To find the strain along [0001] under uniaxial stress at which YScO3 (R3c) has a minimum direct gap of 4.37 eV (within 0.01 eV), calculations were run with WC using FLEUR MaX-R8.1. The geometries were not relaxed with the method used for the values here, but with r2SCAN. Calculations exist at -2.25, -1.5, -0.75 and 0 %. Settings in between were not run.

At 0 %, the first calculation gives 4.52 eV.

The search started at one end of the available settings. That first value is too high, so the remaining candidates all lie on one side, and -0.75 % comes next. Its result is 4.45 eV.

A straight line through the last two runs reaches the target at about -1.61 %. The nearest available setting is -1.5 %, which gives 4.37 eV.

This is within the tolerance, so the search ends at -1.5 % with 4.37 eV, after three runs in total.